## Search for a target lattice parameter a among crystals of space group P31m that contain nitrogen

Calculations with SevenNet-l3i5 in SevenNet are used to identify, among 11 crystals of space group P31m that contain nitrogen, a crystal with a lattice parameter a of 4.636 Å, within 0.040 Å. Candidates are taken one at a time.

For each candidate, the mean atomic mass is known in advance. The values are:

```
candidate,mean atomic mass (u)
AlGa3In2N6,45.82
Al6AsN5,25.57
Sc5AlN6,27.98
AlIn5N6,57.09
In6AsN5,69.49
Al2Ga3InN6,38.50
AlGa5N6,38.30
AlB5N6,13.76
Sc3AlIn2N6,39.63
Al5GaN6,24.06
Sc6AsN5,34.56
```

Earlier results for crystals of space group P31m that contain nitrogen show that a higher mean atomic mass mostly goes with a larger lattice parameter a. This tendency guided the choice of candidates.

For the first candidate, Sc3AlIn2N6, the lattice parameter a comes out as 6.040 Å. The value exceeds the target. The next candidate therefore has a lower mean atomic mass: AlB5N6, at 13.76 u, which gives 4.618 Å. Its value lies within the tolerance, and it is thus the crystal sought.